This page records a search for the share of P replaced by As at which the Poisson's ratio of InP (zinc blende) comes to 0.3249, with a tolerance of 0.0005. All runs use MACE-MPA-0 in MACE. We can run calculations at 0, 25, 50, 75 and 100 % and at no other settings.

At 50 %, the first value obtained is 0.3234. Too low, then, and with one run there is no telling which direction helps. A run at 25 % follows and yields 0.3218.

On a straight line through the two most recent points, the target would be met at about 73 %. The closest available setting, 75 %, gives 0.3248. This meets the target of 0.3249 within the tolerance, so no further runs are needed.